# Screening sheets that contain zinc for a target ionisation energy

This search covers 8 sheets that contain zinc. We seek an ionisation energy of 5.263 eV within 0.100 eV. Each candidate is calculated in turn with PBEsol in the unnamed code.

For each candidate, the band gap is known from earlier calculations. The values are as follows.

```
candidate    band gap (eV)
MgZnBr4               3.55
ZnGa2O4               0.60
MgZnBrCl3             4.09
ZnGa2S4               1.19
MgZnCl4               4.61
ZnCl2                 4.63
Mg2Zn2Br7Cl           3.66
ZnGa2Se4              0.46
```

This trend holds for sheets that contain zinc in earlier results: a larger band gap mostly means a higher ionisation energy. It guides the next choice.

We start with ZnGa2Se4. It gives 4.761 eV. Since this is too low, a crystal with a larger band gap is taken next: ZnGa2S4, with a band gap of 1.19 eV, which gives 5.223 eV. ZnGa2S4 meets the target of 5.263 eV with 5.223 eV. This took two runs.